## The shear strain between [100] and [001] at which SiGeO4 (I-4) attains a given band gap

The task is to find the shear strain between [100] and [001] that brings the band gap of SiGeO4 (I-4) to 8.454 eV, within 0.010 eV, with GLLB-SC calculations in GPAW. Structural relaxation had been carried out separately, with HSE06. Runs could be performed at 0, +1.8, +3.6 and +5.4 % and at no other settings.

The search starts at +3.6 %, which gives 8.488 eV. With the value too high and only one run so far, a second run at 0 % is needed. It yields 8.549 eV. A linear estimate from the last two runs puts the target near +5.6 %. The closest setting available is +5.4 %, which gives 8.416 eV. Between the neighbouring settings +3.6 % and +5.4 % the value passes through the target of 8.454 eV, but neither result is within the tolerance. Of the two, +3.6 % comes closest, with 8.488 eV. Interpolating linearly, the target would be reached near +4.4 %.